A search over biaxial strain in the (110) plane for a target density of LaRu2Ge2 (I4/mmm)

We determine the biaxial strain in the (110) plane for which the density of LaRu2Ge2 (I4/mmm) equals 8.51 g/cm³ within 0.03 g/cm³, and we do so by running MACE-MPA-0 calculations in MACE 0.3.16. The calculations are possible at -2, -1, 0, +1 and +2 % and at no other setting.

The search starts at 0 %, where the result is 8.37 g/cm³. So far the result is too low. We know that stretching a crystal usually lowers its density. This points to -2 %, which yields 8.63 g/cm³. A linear estimate from the last two points puts the target at about -1.1 %. The closest setting available is -1 %, and it yields 8.50 g/cm³. This meets the target of 8.51 g/cm³ within the tolerance, and the search finishes after three runs.